# Screening crystals that contain bromine by volume per atom

In this exercise, the volume per atom of 14 crystals that contain bromine is calculated one at a time with PET-OMat-S in UPET 0.3.1 until one comes within 0.80 Å³ of 31.20 Å³. The following table gives the mean atomic mass, which is known in advance for all candidates:

```json
[
  {"candidate": "Cs2TlBiBr6", "structure": "Fm-3m", "mean atomic mass (u)": 116},
  {"candidate": "CsSnBr2Cl", "structure": "P4/mmm", "mean atomic mass (u)": 89},
  {"candidate": "SrIBr", "structure": "P4/nmm", "mean atomic mass (u)": 98},
  {"candidate": "Na3BrCl2", "structure": "I4/mmm", "mean atomic mass (u)": 37},
  {"candidate": "NaAuBr2", "structure": "R-3m", "mean atomic mass (u)": 95},
  {"candidate": "Ca6As3Br2Cl", "structure": "P31m", "mean atomic mass (u)": 55},
  {"candidate": "Sr4GeBr4", "structure": "P-43m", "mean atomic mass (u)": 83},
  {"candidate": "KYBr2Cl2", "structure": "R3m", "mean atomic mass (u)": 60},
  {"candidate": "Cs3HBr2", "structure": "P-6m2", "mean atomic mass (u)": 93},
  {"candidate": "Ag2IBr", "structure": "P4/nmm", "mean atomic mass (u)": 106},
  {"candidate": "K2In2IBr2Cl", "structure": "P4mm", "mean atomic mass (u)": 79},
  {"candidate": "RbPbI2Br", "structure": "P4/mmm", "mean atomic mass (u)": 125},
  {"candidate": "RbCdBr3", "structure": "cubic perovskite", "mean atomic mass (u)": 88},
  {"candidate": "Tl3SbBr6", "structure": "Fm-3m", "mean atomic mass (u)": 121}
]
```

To pick the next candidate, we use a trend seen in earlier results for crystals that contain bromine: a higher mean atomic mass mostly comes with a larger volume per atom. First, CsSnBr2Cl is calculated, giving 39.31 Å³. The result is too high, so the search moves to a lower mean atomic mass. For KYBr2Cl2, with 60 u, the value is 31.51 Å³. That is within the tolerance, so this crystal is the answer, found after two runs.